This section finds the strain along [110] under uniaxial stress that gives AlRu (CsCl type) a density of 8.009 g/cm³, within 0.006 g/cm³. All runs used PBEsol as implemented in the unnamed code. Only -1.6, -0.8, 0, +0.8 and +1.6 % are available as settings for the runs.

The run at 0 % gives 8.068 g/cm³.

It is known that stretching a crystal usually lowers its density. The result so far was too high, so the next setting was +0.8 %. This gave 8.037 g/cm³.

From a straight line through the last two results, the target lies at about +1.52 %. At +1.6 %, the closest setting, the value is 8.006 g/cm³.

The search stops here, since the result matches 8.009 g/cm³ within the tolerance.